Finding the biaxial strain in the (0001) plane that gives CdPbTeSe (R3m) a wanted density

Question: at what biaxial strain in the (0001) plane is the density of CdPbTeSe (R3m) equal to 7.612 g/cm³, within 0.009 g/cm³? Method: PBEsol calculations with CP2K. The choice is limited to 0, +1, +2 and +3 %, the only settings at which runs can be made.

A first run at 0 % gives 7.674 g/cm³. The value is too high. Since stretching a crystal usually lowers its density, the next setting to try is +1 %, which gives 7.609 g/cm³. The result is within the tolerance, so no more runs are needed. The search took two runs.